At which biaxial strain in the (0001) plane does ScBO3 (R-3c) reach a mean nearest-neighbour distance of 1.5518 Å, within 0.0009 Å? This is determined by calculations with PBE in VASP. The data set contains runs at 0, +1.2, +2.4 and +3.6 % and at no other settings.

The first run, at +3.6 %, gives 1.5588 Å.

Value so far: too high. Physically, stretching a crystal usually moves its atoms apart. The search therefore moves to +2.4 %, with the result 1.5524 Å.

That lies within the tolerance, so no further runs are made.